The question is at which biaxial strain in the (0001) plane the Fermi velocity of CuPt (R-3m) reaches 8.19 ×10⁵ m/s, within 0.04 ×10⁵ m/s. I answer it with r2SCAN calculations in GPAW. Keep in mind that the setup allows -1, -0.5, 0, +0.5 and +1 % and nothing else.

At 0 %, the first run comes out at 8.02 ×10⁵ m/s. The value lies below the target. To find the direction, I add a run at +1 %, which gives 7.63 ×10⁵ m/s. The linear estimate from the last two runs puts the target at about -0.44 %. At -0.5 %, the closest setting I can use, the value is 8.19 ×10⁵ m/s. That is within the tolerance, and the search stops here.